The aim was to find, among 10 crystals that contain cobalt, one whose mean nearest-neighbour distance is 2.544 Å to within 0.008 Å, calculating candidates one after another with PBEsol in the unnamed plane-wave code. Below, each candidate is shown with its known mean atomic mass.

| candidate | structure | mean atomic mass (u) |
|---|---|---|
| Co3Ni3W2 | Pmmm | 90 |
| MnFe3CoNi3 | Amm2 | 57 |
| Ti2Co2SbAs | P-4m2 | 68 |
| CoPt2 | I4/mmm | 150 |
| Co3Ni4Pd8Pt | R3m | 91 |
| CoPt | CsCl type | 127 |
| CoRu | R-3m | 80 |
| Co3Cu3Sb2 | P4mm | 76 |
| FeCoB | Ima2 | 42 |
| YCo2Si2 | I4/mmm | 53 |

Among crystals that contain cobalt, a higher mean atomic mass has mostly gone with a larger mean nearest-neighbour distance in earlier results, and this guides which candidate to try.

A first calculation for MnFe3CoNi3 yields a mean nearest-neighbour distance of 2.421 Å. Since the result is too low, we chose CoRu, whose mean atomic mass is higher at 80 u, and obtained 2.548 Å. This lies within the tolerance around the target of 2.544 Å, so this crystal is the one sought, found after two runs.